Searching crystals of space group P2 for a target volume per atom

Among 10 crystals of space group P2, one with a volume per atom of 26.41 Å³ to within 0.30 Å³ is sought. Each candidate in turn is calculated with PET-OMat-S+D3(BJ) in UPET. For all candidates, the mean atomic mass is known beforehand. It is listed below.

| candidate | mean atomic mass (u) |
|---|---|
| HfTiI8 | 124 |
| YTaBr8 | 91 |
| TaBiCl8 | 67 |
| YTaCl8 | 55 |
| LuTa2InO8 | 65 |
| HfTiCl8 | 51 |
| TaGaCl8 | 53 |
| ScTaCl8 | 51 |
| TaAlCl8 | 49 |
| TaAsCl8 | 54 |

Earlier results for crystals of space group P2 show that those with a higher mean atomic mass mostly have a larger volume per atom. This relation guides the choice among the candidates.

First, YTaCl8 is calculated. Its volume per atom comes out as 27.94 Å³. Too high a result calls for a lower mean atomic mass. The choice falls on HfTiCl8, whose mean atomic mass is 51 u, and it gives 26.17 Å³. The result agrees with 26.41 Å³ within the tolerance, which identifies this crystal as the one sought.